Calculations at the PBE level with VASP were used to find the biaxial strain in the (001) plane for which the density of V2Te2O9 (Fdd2) equals 4.613 g/cm³ to within 0.010 g/cm³. Only the settings -1, 0, +1 and +2 % could be sampled in the calculations.

The search was started at 0 %, where 4.547 g/cm³ was found. The value obtained so far was too low. Since stretching a crystal usually lowers its density, the search moved to -1 %, which gave 4.613 g/cm³. Agreement within the tolerance was thereby reached after two runs, and the search was ended.